We want to find the biaxial strain in the (010) plane at which the volume per atom of FeCo2NiB2 (Cm) comes to 8.972 Å³, to within 0.020 Å³, and use PET-OMat-S calculations in UPET 0.3.1 for this purpose. Runs exist for -2, -1, 0, +1 and +2 % and for no other settings, so the question has to be answered on this grid.

A first calculation at 0 % yields 8.768 Å³. Our current result is too low. We know from physics that stretching a crystal usually gives it more volume. This points to +2 % as the next setting, and the calculation gives 8.960 Å³. This is within the tolerance of the target, so the search ends here.